Searching films with (001) faces for a target ionisation energy

Among 10 films with (001) faces, the workflow searches for one with an ionisation energy of 6.7 eV within 0.2 eV. The ionisation energy is obtained from PBE calculations in VASP 6.6.1, one candidate at a time. Previous calculations have determined the mean nearest-neighbour distance of each candidate. These values are collected in the table below.

```
candidate        crystal structure    film  mean nearest-neighbour distance (Å)
KNaTe(001)                    Pnma   9.4 Å                                3.177
Al2Ga2SiO8(001)               C2/m  22.5 Å                                1.820
ZrTiO4(001)                   P2/c   7.7 Å                                1.933
ZnF2(001)                   rutile   7.9 Å                                1.971
PbTe(001)                rock salt   9.8 Å                                3.190
KIO4(001)                   I4_1/a   9.7 Å                                1.978
SrO(001)                 rock salt  10.4 Å                                2.518
MgC2(001)                   I4/mmm   5.6 Å                                1.576
ZrO2(001)                 I4_1/amd  10.8 Å                                2.084
NaLuO2(001)               I4_1/amd   5.0 Å                                2.186
```

The choice of candidates is guided by earlier results for films with (001) faces: there, a larger mean nearest-neighbour distance mostly comes with a lower ionisation energy.

The first calculation is for NaLuO2(001). Its ionisation energy comes out as 4.6 eV.

Since the value is too low, a candidate with a smaller mean nearest-neighbour distance is chosen next. This is MgC2(001), whose mean nearest-neighbour distance is 1.576 Å, and its result is 6.8 eV.

This crystal is the one that was looked for, so the search ends here.